Target density within a group of crystals of three elements

Among 12 crystals of three elements, which one has a density of 9.98 g/cm³, within 0.30 g/cm³? MACE-MPA-0 calculations in MACE are run for one candidate at a time. The mean atomic mass is known for all candidates and is given here.

```
candidate           mean atomic mass (u)
Ca2AuAs (Heusler)                     88
Re2WO9 (P4/mmm)                       58
TaFeN2 (P-6m2)                        66
Y3AlN4 (P-43m)                        44
TaNbRh6 (P4/mmm)                     111
ZrTiS4 (Pmmn)                         45
MgCu2Si (P6_3/mmc)                    45
NiPtGe2 (Pmn2_1)                     100
CeTiS2 (R-3m)                         63
HfTiN2 (P4/mmm)                       64
NaSrAs (P-62m)                        62
Al2GaCo3 (P4/mmm)                     50
```

Trend for crystals of three elements: higher mean atomic mass, mostly higher density. Used to guide the search. Run 1 is Al2GaCo3. Its density comes out as 7.11 g/cm³. That is too low. So the next candidate has a higher mean atomic mass: TaFeN2, with 66 u. It gives 10.59 g/cm³. A linear estimate from the last two results gives a mean atomic mass of about 63 u. The nearest candidate left is CeTiS2 (63 u). Result: 5.60 g/cm³. This is too low. The next candidate is HfTiN2, whose mean atomic mass is higher, at 64 u. It gives 9.81 g/cm³. That matches 9.98 g/cm³. Search done after four runs.